This section finds, by LDA calculations in VASP, the strain along [001] under uniaxial stress at which the mean nearest-neighbour distance of TiNiSi2 (P4/mmm) comes within 0.0009 Å of 2.5595 Å. Calculations are available only at 0, +0.8, +1.6 and +2.4 %.

Starting at 0 %, the value obtained is 2.5534 Å.

It is known that stretching a crystal usually moves its atoms apart. As the value so far is too low, the search continued with +0.8 %. The result was 2.5593 Å.

This satisfies the tolerance for the target value 2.5595 Å, and the search ends after two runs.